To determine the share of Pd replaced by Co at which TiPdGe (P-62m) attains a density of 7.496 g/cm³, within 0.040 g/cm³, a series of PBEsol calculations was carried out in VASP. Calculations are available only at 0, 33.3, 66.7 and 100 %, so the search is confined to these settings.

A first run at 0 % produces 8.238 g/cm³. With the first run placed at one end of the range of settings and its result too high, the remaining candidates all lay on one side, and the following run, at 33.3 %, gave 8.007 g/cm³. A further step in the same direction, to 66.7 %, yields 7.755 g/cm³. The last step went in the right direction but not far enough, so the next calculation is made further on, at 100 %. It gives 7.487 g/cm³. That result falls within the tolerance, which brought the search to an end. Exactly 7.496 g/cm³ would correspond, by interpolation between the runs, to roughly 98.9 %.